Which of 12 crystals that contain indium has a volume per atom of 32.729 Å³, within 0.700 Å³? The volume per atom is calculated one candidate at a time with PBE in VASP.

We already have the mean atomic mass for every candidate, as follows.

```
candidate             mean atomic mass (u)
Ga4In2As3N3 (P3m1)                    64.6
Al2Ga2In4Sb3As5 (Cm)                  87.0
Mn2InNi4Sb (R-3m)                     72.7
InCu (CsCl type)                      89.2
Al2InN3 (Pm)                          35.1
Zn2Al2GaInO8 (Pm)                     35.5
AlGaInN3 (I4mm)                       42.3
AlIn3Sb3As (R3m)                     101.5
InAuSn3 (Cc)                         133.6
GaIn3Se2S4 (P1)                       70.0
Ga2In3As3N2 (Cm)                      73.7
AlGaIn2As4 (P-4m2)                    78.3
```

In earlier results for crystals that contain indium, mean atomic mass and volume per atom mostly rise together. We pick candidates with this in mind. GaIn3Se2S4 is calculated first. The volume per atom is 23.115 Å³. To bring the value up, a crystal with a higher mean atomic mass is chosen. This is AlIn3Sb3As (101.5 u), which gives 33.028 Å³. This crystal matches the target. No further candidates are needed.